The question is which strain along [1-100] under uniaxial stress brings the volume per atom of MoN (NiAs type) to 10.121 Å³, within 0.010 Å³. Calculations with PBE in Quantum ESPRESSO 7.5 answer it. The set of possible settings is limited to -1.5, 0, +1.5 and +3 %.

Starting at 0 % yields 10.045 Å³. The value so far is too low. It is known that stretching a crystal usually gives it more volume. This points to +3 %. The run there gave 10.198 Å³. The linear estimate from the last two runs is about +1.5 %. The closest setting on offer is +1.5 %. The result is 10.121 Å³. This matches the target within the tolerance. The search ends here.